Looking among crystals that contain indium for one with the wanted formation energy

We want to find, among 16 crystals that contain indium, one with a formation energy of -1.965 eV/atom, give or take 0.070 eV/atom. I calculate the formation energy with PBE in CP2K for one candidate after the other.

We already have the mean nearest-neighbour distance of each candidate from earlier calculations. I have listed them here:

```
candidate	mean nearest-neighbour distance (Å)
Al2GaIn2SbAs4 (Cm)	2.5444
AlGaIn2P4 (Cm)	2.4371
LaInRh2Pb (I4mm)	2.8203
ZnGaInTe4 (I-4)	2.7154
InAuSeS (R3m)	2.7496
AlGaInN3 (Cc)	1.9589
ScGa2InN4 (Pmmm)	2.2176
InCuW2O8 (P2)	1.8975
InCuSi2O6 (C2/c)	1.6989
GaInAs2 (R3m)	2.5461
ScAlIn2O6 (R3)	2.0116
GaInSbP (Pmm2)	2.5682
AlIn2Sb2As (Cm)	2.6697
In2SnTe2S2 (I-4m2)	2.7206
Ti2InS4I (P4/mmm)	2.4940
AlGaInSb3 (Imm2)	2.7375
```

The choice was guided by earlier results for crystals that contain indium, where those with a larger mean nearest-neighbour distance mostly had a higher formation energy.

First came AlGaInN3. Its formation energy came out at -0.581 eV/atom. Too high, so the search moved to a smaller mean nearest-neighbour distance. The next candidate, InCuSi2O6 with 1.6989 Å, gave -1.926 eV/atom. That matches the target of -1.965 eV/atom within the tolerance, so this is the crystal I was looking for. It took two runs to find it.